We determine the strain along [001] under uniaxial stress for which the volume per atom of Nb3Co3Ru5Mo (Pmm2) equals 13.89 Å³ within 0.01 Å³, and we do so by running revTPSS calculations in VASP. We can only run the calculations at -1, 0, +1 and +2 %.

We begin with a run at 0 %, which gives 13.80 Å³. The current value is too low, and stretching a crystal usually gives it more volume. The next setting is therefore +1 %. It returns 13.84 Å³.

From a linear estimate based on the last two runs, we expect the target near +2.3 %. We run at +2 %, the closest available setting, and obtain 13.89 Å³. This lies within the tolerance of the target, so the search ends after three runs.